Which biaxial strain in the (010) plane gives In2TeSe (Fmmm) a density of 5.98 g/cm³, within 0.01 g/cm³? We answer this with r2SCAN calculations in VASP. We treat the settings as a discrete list: -2.25, -1.5, -0.75 and 0 %. A run at any value outside this list is not possible.

At 0 %, our first run yields 5.82 g/cm³. So far the result is too low. We know that stretching a crystal usually lowers its density. This points us to −1.5 %, and the run there gives 5.93 g/cm³. A linear estimate from the last two runs points to about −2.18 %. We run at −2.25 %, the closest setting we have, and get 5.98 g/cm³. This result meets the target within the tolerance, and the search ends.